A search of crystals of space group C2/m for a given effective electron mass

Which of 15 crystals of space group C2/m reaches an effective electron mass of 1.93 mₑ, within 0.07 mₑ? Candidates are calculated one after another with LDA in CP2K. Crystal structures were relaxed beforehand with PBE. The band gap of each candidate is known from earlier calculations and is listed below.

\begin{tabular}{lr}
\hline
candidate & band gap (eV) \\
\hline
Sc7InN8 & 0.35 \\
Sc4InN5 & 0.66 \\
Zn2As2O7 & 1.60 \\
Sc2Si2O7 & 4.18 \\
MgGeO3 & 1.89 \\
Sc5InN6 & 0.57 \\
BiSbTe2S & 0.34 \\
Na2AgBi3S6 & 0.62 \\
Y5InN6 & 0.61 \\
Sc2AlN3 & 0.32 \\
Zn2P2O7 & 3.42 \\
InCu7O4 & 0.54 \\
MgTiO3 & 2.60 \\
ScGaO3 & 3.13 \\
MgSiO3 & 4.31 \\
\hline
\end{tabular}

In earlier results for crystals of space group C2/m, the band gap and the effective electron mass mostly rise together. A candidate with a larger band gap is therefore expected to have a larger effective electron mass. The search starts with BiSbTe2S: effective electron mass is 0.15 mₑ. Sc2Si2O7 follows, chosen for its larger band gap of 4.18 eV. Result: 1.96 mₑ. This is close enough to 1.93 mₑ. The crystal sought has been found after two runs.